The question here is at which strain along the line at right angles to a shortest lattice vector under uniaxial stress the electron affinity of PtSe2 (single layer) reaches 4.35 eV, within 0.01 eV, and we answer it with PBE calculations in GPAW 26.7.0. The settings open to us are -2.4, 0, +1.2 and +2.4 %, and no runs are possible in between.

Starting from +2.4 %, the result is 4.44 eV. Since the extreme setting we began with gave a value that was too high, the search could only proceed in one direction. Running +1.2 % next gave 4.41 eV.

That moved in the right direction without reaching the target, so we continue to -2.4 % and get 4.35 eV. This lies within the tolerance of the target, so the search ends here, after three runs.